Here is the question. At which biaxial strain in the (11-20) plane does the in-plane stress of Ga7Sb3P4 (R3m) reach -2.18 GPa, within 0.20 GPa? We answer it with PBEsol calculations in VASP. The catch is that runs exist for -1.5, -0.75, +0.75 and +1.5 % and for nothing in between.

Start with -0.75 %. The value comes out at -1.10 GPa. Right now we are too high. From physics, more stretching needs more tensile stress. So the next run should use -1.5 %. That run gives -2.19 GPa. This meets the target -2.18 GPa within the tolerance. No more runs are needed. For exactly -2.18 GPa, interpolation between the runs points to about -1.493 %.